Finding the pressure at which HgTe (zinc blende) reaches a target transverse speed of sound

This search varies the pressure for HgTe (zinc blende) until its transverse speed of sound comes within 0.007 km/s of 1.350 km/s. Each run uses PBEsol in VASP. Runs are possible only at 0, 1, 2 and 4 GPa.

A run at 4 GPa opens the search with 1.200 km/s.

The opening run takes an extreme setting. Its value comes out too low, so only the settings on one side stay in play. Next is 1 GPa, which gives 1.314 km/s.

The linear estimate from the last two runs is about 0.1 GPa. We run at 0 GPa, the closest available setting, and get 1.346 km/s.

The result is close enough to the target of 1.350 km/s. The search stops here.